## Tuning the basal-plane lattice thermal conductivity at 300 K of ScAlN2 (P-4m2) through the pressure

The aim of this part of the work was to locate the pressure for which the basal-plane lattice thermal conductivity at 300 K of ScAlN2 (P-4m2) equals 99.0 W/(m K) within a tolerance of 0.2 W/(m K). The calculations were carried out with PBEsol in VASP. Since runs are possible only at 0, 1.5, 3 and 4.5 GPa, the answer is restricted to these values.

At 0 GPa, the initial run gives 96.9 W/(m K). The opening run used an extreme setting and fell short of the target. This left settings on only one side to test, so 1.5 GPa was tried next and yielded 99.0 W/(m K). The result is thus within the tolerance, and the search concluded after two runs in total.